Here we search 11 films that contain nitrogen for one whose band gap comes to 1.04 eV within 0.06 eV. Calculations with PBEsol in VASP are run for one candidate at a time.

The following table gives, for each candidate, the mean nearest-neighbour distance found in earlier calculations.

```
candidate,crystal structure,film,mean nearest-neighbour distance (Å)
Sc4AlN5(010),Immm,6.7 Å,2.147
YWN3(001),C2/c,8.7 Å,1.922
AlN(10-10),wurtzite,5.4 Å,1.795
Al2PN(11-20),P3m1,8.6 Å,1.979
HfTa2N3(10-10),–,"8 Å, Hf at the surface",2.158
Nb2VCN2(110),I4/mmm,6.5 Å,2.059
TaN(10-10),P-62m,10.5 Å,2.017
InN(001),rock salt,16.3 Å,2.314
Ti4Al2CN(10-10),P-3m1,10.4 Å,2.226
Sc3In2N5(010),Immm,6.9 Å,2.233
YSc4N5(110),C2/m,9.1 Å,2.091
```

Earlier results for films that contain nitrogen show that those with a larger mean nearest-neighbour distance mostly have a smaller band gap. We used this to guide our choice of candidates.

First we calculate YWN3(001), which gives 1.59 eV.

The result is above the target. Following the rule of thumb, we turn to a larger mean nearest-neighbour distance and try TaN(10-10) (2.017 Å), which gives 0.00 eV.

If the result changes linearly with the mean nearest-neighbour distance through the last two points, the target lies at about 1.955 Å. We therefore take Al2PN(11-20), whose mean nearest-neighbour distance of 1.979 Å is the closest left, and get 1.06 eV.

The calculation for Al2PN(11-20) gives 1.06 eV, which meets the target. We needed three runs in all.